Search over pressure for a target minimum direct gap in LiZnP (half-Heusler)

At which pressure does the minimum direct gap of LiZnP (half-Heusler) come to 2.32 eV, within 0.05 eV? Calculations with r2SCAN in VASP give the answer. Keep in mind that runs exist for 0, 3, 6, 9 and 12 GPa only.

The search begins with a run at 6 GPa. The result is 2.65 eV. This value is too high. With only one run we cannot tell in which direction to move, so we try 12 GPa next and get 3.00 eV. The last two runs, joined by a straight line, point to about 0.3 GPa. The nearest available setting is 0 GPa. It gives 2.19 eV. A straight line through the two latest points meets the target at roughly 1.9 GPa, so the next run is at the nearest available setting, 3 GPa. It yields 2.43 eV. The closest result is 2.43 eV, obtained with 3 GPa. That setting and its neighbour form the pair 0 GPa and 3 GPa, whose results bracket 2.32 eV without either falling within the tolerance. A straight line between them meets the target at approximately 1.6 GPa.

For reference, all of these runs are collected in the following table, in the order they were carried out.

| pressure (GPa) | minimum direct gap (eV) |
|---|---|
| 6 | 2.65 |
| 12 | 3.00 |
| 0 | 2.19 |
| 3 | 2.43 |